### Tuning the density of PdF3 (R-3c) through the biaxial strain in the (10-10) plane

The density of PdF3 (R-3c) should come to 5.06 g/cm³, within 0.01 g/cm³. Runs with PBEsol in VASP 6.6.1 search for the biaxial strain in the (10-10) plane that gives it. The only available settings are 0, +1.2, +2.4 and +3.6 %.

At 0 %, the first run gives 5.17 g/cm³. Stretching a crystal usually lowers its density. With the current value too high, the next setting is +1.2 %, which yields 5.12 g/cm³. A straight line through the last two runs reaches the target at about +2.6 %. The nearest available setting, +2.4 %, gives 5.06 g/cm³. That meets the target: at +2.4 %, the result is 5.06 g/cm³, after three runs.

For reference, here are all runs described above, in the order they were made:

```
strain (%)	density (g/cm³)
0	5.17
1.2	5.12
2.4	5.06
```